At which pressure does the volume per atom of Cs2PdC2 (P-3m1) come to 28.55 Å³, give or take 0.20 Å³? We answer this with PBE runs in Quantum ESPRESSO 7.5. The available settings are limited to 0, 0.5, 1 and 2 GPa, and the answer must be sought among these.

At 0 GPa the first run comes out at 30.29 Å³. With the value too high and knowing that pressure lowers the volume per atom, we step over to 0.5 GPa. That run gives 29.61 Å³. Drawing a straight line through the last two points puts the target near 1.28 GPa. So next is 1 GPa: 29.02 Å³. The last step went the right way but not far enough, so we went on to 2 GPa. It gives 28.01 Å³. This search ends without a match. The target, 28.55 Å³, lies between the results of the neighbouring settings 1 GPa and 2 GPa, and neither is close enough. 1 GPa comes nearest, giving 29.02 Å³. A linear estimate puts 28.55 Å³ at roughly 1.47 GPa.